Question: which of these 13 films that contain gallium reaches an ionisation energy of 6.03 eV, within 0.06 eV? We answer it with PBE in SIESTA 5.4.2, one candidate per run. Earlier calculations give the band gap of each candidate. The table lists them.

```
candidate	crystal structure	film	band gap (eV)
GaInO3(0001)	R-3	14.3 Å	1.60
Ga4SbAsP2(11-20)	–	8 Å, As at the surface	0.92
AgGaS2(110)	I-42d	8.2 Å	1.75
Ga2SbP(11-20)	P3m1	8.3 Å	1.13
Ga3AsP2(010)	Imm2	17.8 Å	1.00
Al3GaSb2P2(11-20)	R3m	10.4 Å	0.62
Al3GaAs3P(11-20)	R3m	10.0 Å	0.85
GaInAsN(11-20)	P3m1	5.7 Å	0.46
GaInN2(010)	Cm	8.5 Å	0.75
Ga2BiSb(110)	I-42d	4.5 Å	0.85
Ga3InO6(0001)	–	9 Å, In at the surface	1.77
BaGa2As2(010)	P2_1/c	15.2 Å	0.57
AlGaInAs3(100)	Imm2	8.3 Å	1.11
```

For films that contain gallium, earlier results show that a larger band gap mostly goes with a higher ionisation energy. We use this to pick the next candidate.

1. The search begins with Al3GaAs3P(11-20), which gives 5.16 eV.
2. The result is too low, so we go to a larger band gap. The next candidate is GaInO3(0001) (band gap 1.60 eV). We get 6.05 eV.

The search ends here, after two runs. This is the crystal we looked for.